Target: a minimum direct gap of 0.5 eV, within 0.1 eV, among 14 crystals that contain tin. Candidates are computed in turn with r2SCAN in GPAW. Known mean atomic mass of the candidates:

```
candidate	structure	mean atomic mass (u)
SnC3	P-4m2	38.69
Sn3N4	P31c	58.88
Cs2SnPbF6	P4/mmm	70.57
ZrGeSn2O8	Cmm2	44.11
SnSiO4	I4_1md	35.13
Ba3HfSn2O9	Cmmm	64.79
Mg4SiSnO8	F-43m	26.57
Si2Ge4SnPb	I-4	84.07
GeSn5N8	F-43m	55.59
CdSnO3	Cm	55.82
SnSiO4	Cc	35.13
Ti2SnPbO6	Amm2	51.76
Si10GeSn5	P2	59.19
K2SnCl6	P4/mnc	45.51
```

For crystals that contain tin, earlier results suggest that the minimum direct gap is mostly smaller where the mean atomic mass is higher, so the choice follows the mean atomic mass. The first candidate, Mg4SiSnO8, gives 4.1 eV. The result is too high. Next comes Cs2SnPbF6, whose mean atomic mass is higher (70.57 u). It gives 2.2 eV. This is too high. The next candidate should have a higher mean atomic mass. Si2Ge4SnPb, at 84.07 u, gives 0.3 eV. Outcome: none. By the search rule and the results so far, the mean atomic mass should lie between 70.57 u and 84.07 u. No remaining candidate has a mean atomic mass in that interval. The nearest value came from Si2Ge4SnPb (0.3 eV).